## Screening crystals that contain lead for a given formation energy

Among 9 crystals that contain lead, one is sought whose formation energy equals -2.7965 eV/atom within 0.1000 eV/atom. Each candidate is calculated in turn with SevenNet-l3i5 in SevenNet.

The following table summarizes the volume per atom of the candidates, as obtained in earlier calculations.

| candidate | volume per atom (Å³) |
|---|---|
| SiGe2SnPb8 (I4/mmm) | 31.65 |
| BaTi2PbO6 (Amm2) | 13.31 |
| SrIr2PbO6 (P-6m2) | 14.04 |
| SiPb3O (Pm-3m) | 25.99 |
| ScPb2SbO6 (Fm-3m) | 13.71 |
| Cd2PbO4 (I4/mmm) | 15.42 |
| Si5SnPbC5 (Pm) | 14.75 |
| Ge2SnPb (R3m) | 31.18 |
| CaZrHfPbO6 (F-43m) | 14.40 |

Among crystals that contain lead, a larger volume per atom has mostly gone with a higher formation energy in earlier results, and the search makes use of this.

The first calculation is made for SiPb3O and yields 0.0273 eV/atom.

This is too high, so the next candidate should have a smaller volume per atom: BaTi2PbO6, with 13.31 Å³. It gives -2.7002 eV/atom.

That result is within the tolerance, so this is the crystal that was sought.